Picking from films that contain potassium by ionisation energy

Target ionisation energy: 5.49 eV, within 0.20 eV. Candidates: 12 films that contain potassium. Calculated one by one, PBE0@PBE, GPAW. Geometry came from an earlier relaxation with r2SCAN, not with the method used here. Band gap of the candidates, from earlier calculations:

```json
[
  {"candidate": "RbK2Cl3(010)", "crystal structure": "Immm", "film": "12.7 Å", "band gap (eV)": 6.87},
  {"candidate": "KSbS2(001)", "crystal structure": "C2/c", "film": "11.7 Å", "band gap (eV)": 2.83},
  {"candidate": "KHgS(001)", "crystal structure": "C2/m", "film": "21.3 Å", "band gap (eV)": 2.35},
  {"candidate": "KBiS2(11-20)", "crystal structure": "R-3m", "film": "6.1 Å", "band gap (eV)": 2.04},
  {"candidate": "KInS2(11-20)", "crystal structure": "R-3m", "film": "7.9 Å", "band gap (eV)": 4.11},
  {"candidate": "KCl(110)", "crystal structure": "CsCl type", "film": "13.2 Å", "band gap (eV)": 6.27},
  {"candidate": "K2HBrO(100)", "crystal structure": "P2_1/m", "film": "6.3 Å", "band gap (eV)": 5.54},
  {"candidate": "KNO3(11-20)", "crystal structure": "R3m", "film": "8.3 Å", "band gap (eV)": 6.07},
  {"candidate": "KClO3(010)", "crystal structure": "P2_1/m", "film": "11.2 Å", "band gap (eV)": 7.62},
  {"candidate": "K4HgP2(11-20)", "crystal structure": "R-3m", "film": "5.6 Å", "band gap (eV)": 1.78},
  {"candidate": "KHF2(100)", "crystal structure": "I4/mcm", "film": "5.6 Å", "band gap (eV)": 9.81},
  {"candidate": "K2Zn6O7(100)", "crystal structure": "P4_2/mnm", "film": "10.8 Å", "band gap (eV)": 3.51}
]
```

Earlier results on films that contain potassium: band gap and ionisation energy mostly rise together. A larger band gap usually means a higher ionisation energy. This guides which candidate to try. Began with KHgS(001), which gives 3.85 eV. This is below the target, so a crystal with a larger band gap is next: KInS2(11-20), with 4.11 eV. It gives 6.28 eV. Linear estimate for band gap: 3.54 eV. K2Zn6O7(100) is closest among those left, with 3.51 eV. Value 6.84 eV. Result for K2Zn6O7(100) went the wrong way. Band gap alone does not decide it. Continuing. Over target, so smaller band gap next. Candidate KSbS2(001), band gap 2.83 eV. Result: 5.53 eV. The crystal we looked for is found. The search ends.